Screening films that contain sulfur by ionisation energy

The search asks which of 12 films that contain sulfur has an ionisation energy of 5.07 eV, within 0.05 eV. The ionisation energy is calculated with PBEsol in the unnamed plane-wave code, one candidate at a time.

Earlier calculations supply the band gap of the candidates, and the table below gathers these values.

```
candidate         crystal structure                    film  band gap (eV)
InCdSbS(11-20)                  R3m                   4.4 Å            1.9
BaTiS4(001)                    C2/c                   5.6 Å            1.4
Zn4SeS3(11-20)                 P3m1                   5.7 Å            2.7
Sr2SO3(100)                       –  10 Å, S at the surface            1.8
ZnAlPS(11-20)                     –  13 Å, P at the surface            1.7
Zn5Se2S3(100)                    C2                   4.3 Å            2.1
Pb5Te2Se2S(010)                 R3m                   4.4 Å            1.4
AgGaS2(110)                   I-42d                   6.0 Å            1.8
Zn2CdHgS4(11-20)               P3m1                   5.9 Å            2.0
MgZn4SeS4(11-20)                R3m                   5.8 Å            2.4
PbSbS2Br(100)                  C2/m                  20.5 Å            0.7
KAgSb2S4(100)                    C2                  17.1 Å            1.2
```

Earlier results for films that contain sulfur show that those with a larger band gap mostly have a higher ionisation energy, and this guided the choice of candidates. Calculating PbSbS2Br(100) first yields an ionisation energy of 4.97 eV. The result is too low. A crystal with a larger band gap is chosen next, namely KAgSb2S4(100), with 1.2 eV, and the calculation gives 4.91 eV. The result for KAgSb2S4(100) moved away from the target, against the rule of thumb, which shows that the band gap is not all that matters. The search continues from here. To bring the value up, the search turns to BaTiS4(001), which has a larger band gap of 1.4 eV. Its result is 5.09 eV. That result matches the target of 5.07 eV, so this crystal is the one that was sought.